Goal of this workflow: a volume per atom of 9.71 Å³ (within 0.01 Å³) for TiNbVN3 (Imm2), reached by adjusting the strain along [100] under uniaxial stress. Each run is a PBE calculation in VASP 6.6.1. The set of settings that can be run is fixed to -1.5, 0, +1.5 and +3 %.

Our first setting is 0 %, which gives 9.78 Å³.

We know that stretching a crystal usually gives it more volume. With the current value too high, the workflow steps to -1.5 % and obtains 9.71 Å³.

The result falls within the tolerance, which completes the search.